We want to find, among 13 crystals that contain indium, one with a band gap of 1.4 eV (within 0.1 eV). Each candidate is calculated in turn using PBEsol in GPAW. For the structures themselves, a relaxation with LDA was done first, and these calculations start from it.

Here is the mean atomic mass of every candidate, which is already available.

<table>
<tr><th>candidate</th><th>mean atomic mass (u)</th></tr>
<tr><td>In2TeS (Fmmm)</td><td>97.3</td></tr>
<tr><td>InAlN2 (R3m)</td><td>42.5</td></tr>
<tr><td>Sc2InN3 (P-3m1)</td><td>41.1</td></tr>
<tr><td>InAgO (Cmme)</td><td>79.6</td></tr>
<tr><td>AlInS3 (P6_3/mmc)</td><td>47.6</td></tr>
<tr><td>InPt2As (Pmn2_1)</td><td>145.0</td></tr>
<tr><td>Sc2AlInN4 (Pmm2)</td><td>36.0</td></tr>
<tr><td>InCuO (Cmme)</td><td>64.8</td></tr>
<tr><td>Y2AlGa2InN6 (P1)</td><td>45.3</td></tr>
<tr><td>Al2GaInSe6 (R3)</td><td>71.2</td></tr>
<tr><td>Ga2InP3 (Imm2)</td><td>57.9</td></tr>
<tr><td>InPd2As (Pmn2_1)</td><td>100.6</td></tr>
<tr><td>In2AsP (P-4m2)</td><td>83.9</td></tr>
</table>

To choose the next candidate, it helps that for crystals that contain indium a higher mean atomic mass has mostly gone with a smaller band gap in earlier results.

Starting with Y2AlGa2InN6, the calculated band gap is 2.3 eV. Since the result is too high, I moved to a crystal with a higher mean atomic mass, namely InAgO (79.6 u), which gives 0.0 eV. A linear estimate based on the last two results points to a mean atomic mass of around 58.7 u. I took Ga2InP3, whose mean atomic mass of 57.9 u is closest, and got 1.4 eV. So this is the one, and the search ends after three runs.